ScAl2InN4 (P3m1): biaxial strain in the (10-10) plane required for a given minimum direct gap

Task: find the biaxial strain in the (10-10) plane at which the minimum direct gap of ScAl2InN4 (P3m1) reaches 1.32 eV, within 0.02 eV. Calculations use rVV10 in the unnamed code. Only -1, 0, +1 and +2 % are available as settings for the runs.

Starting at −1 %, the result is 1.52 eV. Setting +1 % was chosen next. The first run, at the end of the available range, had given a value above the target, which leaves only settings on one side. The run with +1 % gives 1.39 eV. The last two runs, joined by a straight line, point to roughly +2.1 %. Run at +2 %: 1.27 eV. No available setting meets the target. Settings +1 % and +2 % are adjacent and bracket 1.32 eV, yet both miss it by more than the tolerance. Closest result: +2 %, with 1.27 eV. A straight line between the two results crosses the target near +1.6 %.